Our question: at what thickness of a film with (10-10) faces does the electron affinity of GaAs (wurtzite) reach 3.97 eV, within 0.01 eV? We answer it with PBEsol calculations in VASP 6.6.1. Runs are possible at 3.5, 6.9, 10.4 and 13.9 Å, and at no other setting.

Run one, at 13.9 Å, gives 4.09 eV. We started at the extreme setting. The value was too high. So we can only move in one direction, and 6.9 Å comes next. It gives 3.95 eV. We have the target trapped between 6.9 Å and 13.9 Å. The next run goes in the middle ground, at 10.4 Å. It returns 3.97 eV. This is close enough to the target of 3.97 eV. We stop here.

For reference, the next table repeats each run from the text above, in the sequence in which the runs were carried out.

```
thickness (Å),electron affinity (eV)
13.9,4.09
6.9,3.95
10.4,3.97
```